Out of 14 crystals that contain cadmium, the goal is one with a bulk modulus of 67.67 GPa, within 0.90 GPa. Candidates are calculated one after another with Stillinger-Weber in LAMMPS. For each candidate, the mean nearest-neighbour distance is known from earlier work. The table lists them.

\begin{tabular}{lrr}
\hline
candidate & structure & mean nearest-neighbour distance (Å) \\
\hline
ZnCdHg2S4 & Cm & 2.44 \\
ZnCdHg2SeS3 & Pmm2 & 2.46 \\
ZnCd3S4 & Pmm2 & 2.44 \\
Cd4TeS3 & P3m1 & 2.55 \\
Zn2Cd2TeSe3 & Fmm2 & 2.54 \\
CdHg3Te4 & P-43m & 2.80 \\
Zn2Cd2Te2SeS & Pm & 2.54 \\
Cd6TeSe3S2 & Pm & 2.58 \\
Zn4Cd8Te4Se5S3 & P1 & 2.53 \\
Cd2TeSe & P-4m2 & 2.68 \\
Cd3Te2Se & I-4m2 & 2.72 \\
ZnCd5Se4S2 & R3 & 2.50 \\
Cd3Hg3Te4S2 & Pm & 2.66 \\
Zn2CdS3 & P3m1 & 2.36 \\
\hline
\end{tabular}

A rule of thumb from earlier work on crystals that contain cadmium: where the mean nearest-neighbour distance is larger, the bulk modulus is mostly lower. This guides the choice here.

Starting with Zn2Cd2Te2SeS, the result is 60.97 GPa. We are below the target, so I chose ZnCdHg2SeS3, which has a smaller mean nearest-neighbour distance (2.46 Å). The calculation gives 63.52 GPa. That is too low, so the next candidate should have a smaller mean nearest-neighbour distance: ZnCdHg2S4, with 2.44 Å. It gives 67.41 GPa. So this crystal is the one, found after three runs.